Using PET-OMat-S in UPET 0.3.1, I searched for the strain along [0001] under uniaxial stress that brings the mean nearest-neighbour distance of Si6Ge5Sn (P3m1) to 2.424 Å, within 0.002 Å. The settings are limited to -2, -1, 0, +1 and +2 %, so any run has to use one of them.

I began with a run at 0 % and got 2.435 Å. At this point the result was too high. It is known that stretching a crystal usually moves its atoms apart, and that told me which side to search on. The next setting was -1 %, with a result of 2.425 Å. Since this lies within the tolerance, no further runs were needed. The search took two runs in total.